This entry seeks the biaxial strain in the (0001) plane at which VPt2Te2Se4 (P-3m1) has a strain normal to the plane of 1.23 %. A deviation of 0.30 % is accepted. The runs use PBE+D3(BJ) in VASP 6.6.1. Only the settings -2, -1, +1 and +2 % are available for runs.

At +1 % the result is −1.26 %. The value so far is too low. It is known that a crystal that is stretched in a plane usually gets thinner across it. The next setting is chosen on the side this points to. That setting is −2 %. It gives 3.76 %. Drawing a straight line through the last two results gives about −0.5 %. The closest setting available is −1 %. It yields 1.38 %. This lies within the tolerance, and the search ends.